# Finding the biaxial strain in the (001) plane that gives AgAu3 (Cu3Au type) a chosen volume per atom

The volume per atom of AgAu3 (Cu3Au type) is to be brought to 17.49 Å³, within 0.01 Å³, by choosing the biaxial strain in the (001) plane. r2SCAN calculations in the unnamed plane-wave code are used. The possible settings are 0, +0.5, +1 and +1.5 %. Values between them were not calculated.

A first calculation at 0 % yields 17.41 Å³. The last result was too low. In general, stretching a crystal usually gives it more volume. This led to +0.5 % as the next setting, with a result of 17.45 Å³. By a linear estimate, the target lies at about +1.00 %. The run is made at +1 %, the nearest possible setting. It yields 17.50 Å³. This is within the tolerance, and the search ended.